This entry looks for the pressure at which In3SbP2 (I-4m2) has a lattice parameter a of 4.237 Å, within 0.005 Å. The runs use PBE+D4 in CP2K. The settings that can be computed are 0, 1.5, 3 and 4.5 GPa.

The first calculation is done at 0 GPa. It gives 4.335 Å. A value that is too high calls for a change of setting. It is known that pressure usually shortens the lattice parameters. This points to 3 GPa. With 3 GPa, the value is 4.267 Å. By a straight line through the last two results, the target lies at about 4.3 GPa. 4.5 GPa is the nearest setting that can be used. It gives 4.239 Å. This lies close enough to the target of 4.237 Å. The search stops after three runs.